Among 8 crystals that contain cobalt, I wanted one with a volume per atom of 13.1 Å³, to within 0.1 Å³. The volume per atom was calculated with MACE-MPA-0 in MACE 0.3.16 for one candidate at a time.

Known mean atomic mass of the candidates:

\begin{tabular}{lrr}
\hline
candidate & structure & mean atomic mass (u) \\
\hline
Fe3Co4Pt & Cmmm & 75 \\
CoNiCu2 & P2/m & 61 \\
CoAuSn8 & C222 & 121 \\
CaZrCo4Si4 & C2/m & 48 \\
TaCo & WC type & 120 \\
TaCoNi3Ge & P3m1 & 81 \\
Co5CuAg6 & P3m1 & 84 \\
CoW4P & P4/mcc & 138 \\
\hline
\end{tabular}

The choice follows a trend seen earlier among crystals that contain cobalt, where a higher mean atomic mass mostly goes with a larger volume per atom.

For Co5CuAg6, the first one I calculated, the volume per atom is 14.8 Å³. Above the target, so I went to a lower mean atomic mass. Fe3Co4Pt (75 u) gives 12.2 Å³. The linear estimate from the last two points gives a mean atomic mass of about 78 u. Of the remaining crystals, TaCoNi3Ge comes closest at 81 u, with 12.4 Å³. After three runs, the search ends without a match. Going by the results so far and the rule I used to pick candidates, the crystal I am after should have a mean atomic mass between 81 u and 84 u, but none of the untried candidates falls in that range. The closest I got was TaCoNi3Ge, at 12.4 Å³.